Among 12 crystals of space group Cm, we want one whose volume per atom comes to 12.599 Å³, within 0.500 Å³. Calculations run one candidate at a time with PW91 in SIESTA 5.4.2. Below is the mean atomic mass for all candidates, known before the search starts.

| candidate | mean atomic mass (u) |
|---|---|
| Zr3Hf3N4 | 86.5 |
| SiGe | 50.4 |
| Ga2InN3 | 49.4 |
| Al4Ga2As5P | 54.4 |
| Al3GaO6 | 24.7 |
| Zr4Si5Ge3 | 60.3 |
| Mg6ZnCdO8 | 28.2 |
| Al4As3P | 45.5 |
| Zr3Ti3N4 | 47.3 |
| BaPbSO5 | 57.1 |
| Al2GaInO6 | 33.5 |
| Cs2Rb2Se3S3 | 77.0 |

In earlier results for crystals of space group Cm, the ones whose mean atomic mass is higher mostly have a volume per atom that is larger, so the mean atomic mass is a useful guide here.

The search begins with Cs2Rb2Se3S3. Its volume per atom is 35.652 Å³. The value lies above the target, and Mg6ZnCdO8, whose mean atomic mass of 28.2 u is lower, is tried next. The result is 12.931 Å³. So this is the one, and no further candidates need checking.